At which thickness of a film with (001) faces does the density of states near the Fermi level of ZrTa2C3 (Immm) reach 0.369 states/eV per atom, within 0.020 states/eV per atom? Calculations with PBE in VASP 6.6.1 answer this. The available settings are limited to 4.8, 9.6, 14.5 and 19.3 Å.

At 14.5 Å, the first calculation gives 0.308 states/eV per atom. This is below the target. To learn which way to go, a second run is made at 9.6 Å. It gives 0.382 states/eV per atom. This is within the tolerance. The search ends.